# Matching a wanted Debye temperature within a set of crystals of space group P6_3/mmc

The question is which of 9 crystals of space group P6_3/mmc has a Debye temperature of 608.7 K, within 10.0 K. We calculate the Debye temperature one candidate at a time, with PBE in Quantum ESPRESSO 7.5. The table below lists the known mean atomic mass of each candidate.

| candidate | mean atomic mass (u) |
|---|---|
| GaInO3 | 46.5 |
| Si | 28.1 |
| LiAlC | 15.3 |
| Hf2SN2 | 83.4 |
| CaGa2P2 | 48.3 |
| SrGa2P2 | 57.8 |
| ScInO3 | 41.6 |
| RbF | 52.2 |
| ScN | 29.5 |

In earlier results for crystals of space group P6_3/mmc, the mean atomic mass and the Debye temperature mostly move in opposite directions: a higher mean atomic mass tends to come with a lower Debye temperature. This informs which candidate we take.

The first candidate is Hf2SN2, and its Debye temperature comes out as 381.3 K. We are below the target, so we move to a lower mean atomic mass and take SrGa2P2 (57.8 u). The result is 375.6 K. Contrary to the rule of thumb, SrGa2P2 took us further from the target. The mean atomic mass alone does not decide the outcome, and we carry on. We are below the target, so we move to a lower mean atomic mass and take ScN (29.5 u). The result is 615.0 K. The search is complete after three runs, since this crystal meets the requirement.